The question is at which pressure the volume per atom of Ti2SiGe (Pmmm) reaches 14.4 Å³, within 0.1 Å³. Calculations with optB88-vdW in VASP provide the answer. Only the settings 0, 5, 10 and 15 GPa can be examined, as the runs are restricted to these values.

The first calculation, at 0 GPa, gives 15.7 Å³.

It is known that pressure lowers the volume per atom. As the result so far was too high, the search continued with 5 GPa, yielding 15.0 Å³.

A linear estimate based on the two most recent runs places the target near 9.3 GPa, so the next calculation is made at 10 GPa, the closest available setting. It yields 14.5 Å³.

That result falls within the tolerance, which brought the search to an end.

A summary of every run described above, listed in chronological order, is provided in the table below.

<table>
<tr><th>pressure (GPa)</th><th>volume per atom (Å³)</th></tr>
<tr><td>0</td><td>15.7</td></tr>
<tr><td>5</td><td>15.0</td></tr>
<tr><td>10</td><td>14.5</td></tr>
</table>